Using VASP with PBE+D3(BJ), candidates from 8 sheets that contain zinc are calculated one by one until one has an effective hole mass of 0.28 mₑ within 0.05 mₑ. Listed below is the band gap for each candidate, taken from earlier calculations.

| candidate | form | band gap (eV) |
|---|---|---|
| ZnCd3Se4 | 5 layers | 0.932 |
| ZnSn7O8 | 2 layers | 1.272 |
| Mg2ZnCl6 | single layer | 5.071 |
| MgZnBr4 | 2 layers | 3.461 |
| Zn2PI | single layer | 1.182 |
| ZnGa2S4 | 2 layers | 1.154 |
| ZnSnSe2 | single layer | 1.304 |
| ZnSnTe2 | single layer | 1.005 |

Guiding the choice is a trend from earlier results for sheets that contain zinc: those with a larger band gap mostly have a larger effective hole mass.

With Mg2ZnCl6 as the starting point, the result is 1.41 mₑ.

Above target, so the search moves to a smaller band gap: ZnSnSe2 at 1.304 eV gives 0.23 mₑ.

That matches the target of 0.28 mₑ, so this is the crystal the search was looking for. Total: two runs.